**Screening crystals of space group R-3m by mean nearest-neighbour distance**

Among 11 crystals of space group R-3m, one with a mean nearest-neighbour distance of 2.488 Å is sought, within 0.040 Å. The candidates are calculated one by one with PET-MAD-S 1.6 in UPET 0.3.1. Below is the mean atomic mass of each candidate, known before the search.

```
candidate   mean atomic mass (u)
AlIn3Cd2O8                 51.73
LiBiSe2                    93.47
Al4C3                      20.57
Sc5Ga2N7                   33.02
Pb2SeS                    131.36
TaVSi2                     72.02
Cs2Rb2PCl                  83.86
CuAuO2                     73.13
SnPb6Se7                  136.76
NaTlF4                     50.56
BaSr4Al9                   52.19
```

For crystals of space group R-3m, earlier data link mean atomic mass and mean nearest-neighbour distance. A higher mean atomic mass mostly comes with a larger mean nearest-neighbour distance. The search follows this link.

The first crystal tried is SnPb6Se7, with a mean nearest-neighbour distance of 3.078 Å.

The result is above the target. The next candidate should have a lower mean atomic mass. That is LiBiSe2, at 93.47 u, which gives 2.869 Å.

The last result is too high. A lower mean atomic mass should help, so TaVSi2 (72.02 u) is calculated. It gives 2.468 Å.

This crystal reaches 2.488 Å within the tolerance. The search stops here.